Point defects in crystals that contain lutetium with a given maximum gap near the Fermi level

The search seeks, among 11 point defects in crystals that contain lutetium, one with a maximum gap near the Fermi level of 4.14 eV to within 0.10 eV, calculating each candidate in turn with PBE in VASP 6.6.1. For each candidate, the change in volume per atom from earlier calculations is as follows.

| candidate | crystal structure | defect | change in volume (%) |
|---|---|---|---|
| LuF3 | P-3m1 | Y-doped, cell of 36 atoms | 0.9 |
| LaLuSO2 | P3m1 | Sr-doped, +1.5% biaxial strain in the (0001) plane, cell of 35 atoms | 0.1 |
| LuScSi2O7 | C2 | F-doped, cell of 33 atoms | 2.4 |
| LaLuY2O6 | P3m1 | Sr-doped, cell of 30 atoms | 2.1 |
| LaLuTa2O8 | C2 | Hf-doped, cell of 24 atoms | 0.6 |
| Cs2LiLuCl6 | Fm-3m | Sb-doped, cell of 40 atoms | 0.7 |
| LuBi2ClO4 | P4/mmm | Se-doped, cell of 32 atoms | -0.1 |
| RbLuO2 | R-3m | 25% Hf | -0.9 |
| Lu3Sc2N5 | R-3m | 6.67% O | -0.4 |
| LuY3O6 | R3 | Ba-doped, cell of 30 atoms | 3.0 |
| KLuS2 | R-3m | 14.3% Sr | -2.2 |

In earlier results for point defects in crystals that contain lutetium, those with a larger change in volume per atom mostly showed a larger maximum gap near the Fermi level. Candidates are chosen with this in mind. The first calculation, of RbLuO2 with 25% Hf, yields 3.39 eV. Since the value is too low, Lu3Sc2N5 with 6.67% O follows, with its larger change in volume per atom of -0.4 %. The result is 0.30 eV. Contrary to the rule of thumb, Lu3Sc2N5 with 6.67% O departs further from the target, showing that change in volume per atom does not decide alone. To raise the result, F-doped LuScSi2O7, with a larger change in volume per atom of 2.4 %, is calculated next: 4.73 eV. A straight line through the last two results puts the target at a change in volume per atom of about 2.0 %. Of those left, Sr-doped LaLuY2O6 comes nearest (2.1 %) and gives 4.16 eV. This crystal is therefore the one sought, and the search ends.